The aim of this series is to determine at which pressure the Fermi velocity of GaRu (CsCl type) reaches 4.96 ×10⁵ m/s, within 0.01 ×10⁵ m/s. Calculations with PBEsol in the unnamed plane-wave code are used to answer this. Runs are possible at 0, 1.5, 3, 4.5 and 6 GPa and at no other settings.

The initial run was made at 0 GPa and produced 4.82 ×10⁵ m/s. The starting setting was the most extreme one available. Its value fell short of the target. Settings on the far side do not exist, so the search moved the other way. With 1.5 GPa, the value is 4.86 ×10⁵ m/s. As the last step did not go far enough, though in the right direction, the next setting was 4.5 GPa. It produced 4.93 ×10⁵ m/s. A straight line through the last two runs reaches the target at about 5.8 GPa. The nearest available setting is 6 GPa, which gave 4.96 ×10⁵ m/s. The result is within the tolerance, so no further runs are required.